### On the pressure required for a given density of states near the Fermi level of Cu3AsP2Cl2 (Fmm2)

The aim is to find the pressure at which the density of states near the Fermi level of Cu3AsP2Cl2 (Fmm2) equals 0.239 states/eV per atom, within a tolerance of 0.007 states/eV per atom. The calculations use PBE+U in VASP. The crystal structures had been relaxed beforehand with PBE. The set of settings at which calculations were possible is limited to 0, 1.5, 3, 4.5 and 6 GPa.

The search begins at 1.5 GPa, where the value obtained is 0.338 states/eV per atom. This value is too high. Since a single run does not indicate in which direction to proceed, a second calculation is made at 3 GPa, which yields 0.305 states/eV per atom.

A straight line through the last two results reaches the target at about 6.0 GPa. The nearest available setting is 6 GPa, which gives 0.238 states/eV per atom. This lies within the tolerance around the target of 0.239 states/eV per atom, and the search ends after three runs.

All of the calculations mentioned in the preceding paragraphs are summarised below in chronological order.

```json
[
  {"pressure (GPa)": 1.5, "DOS within 0.2 eV of the Fermi level (states/eV per atom)": 0.338},
  {"pressure (GPa)": 3, "DOS within 0.2 eV of the Fermi level (states/eV per atom)": 0.305},
  {"pressure (GPa)": 6, "DOS within 0.2 eV of the Fermi level (states/eV per atom)": 0.238}
]
```